### Finding the share of O replaced by F that gives MoO3 (P2_1/m) the wanted lattice parameter a

To find out at which share of O replaced by F the lattice parameter a of MoO3 (P2_1/m) equals 3.91 Å within 0.01 Å, a series of r2SCAN+rVV10 runs was made in the unnamed plane-wave code. Runs exist for 0, 4.17, 8.33 and 16.67 % and for no other settings.

At 16.67 %, the first result is 3.70 Å. At the end of the range, the first run gave a value that is too low. That leaves settings on one side only. Next is 4.17 %, which gives 3.74 Å. The direction was right, the distance not yet. The next run, at 0 %, gives 3.91 Å. This is close enough to the target of 3.91 Å, and the search ends after three runs.